**AlN (wurtzite): setting the mean nearest-neighbour distance by biaxial strain in the (0001) plane**

We want to know at what biaxial strain in the (0001) plane the mean nearest-neighbour distance of AlN (wurtzite) comes to 1.894 Å, give or take 0.002 Å. To find out, we run PET-OMAD-S+D3(BJ) in UPET. The settings we are able to run are -1.5, -0.75, 0, +0.75 and +1.5 %, and no others.

Starting at −0.75 %, we obtain 1.872 Å. We know that stretching a crystal usually moves its atoms apart. With the current value too low, that points towards 0 %, and the run there gives 1.880 Å. The linear estimate from the last two runs is about +1.31 %. At +1.5 %, the nearest available setting, we get 1.897 Å. Since the target falls between the runs at 0 % and +1.5 %, the next run is at +0.75 %, between the two. The result is 1.889 Å. The search ends without a match. The results for +0.75 % and +1.5 %, which sit next to each other, bracket the target of 1.894 Å, yet both miss it by more than the tolerance. +1.5 % is closer, at 1.897 Å, and a linear estimate puts the target at about +1.22 %.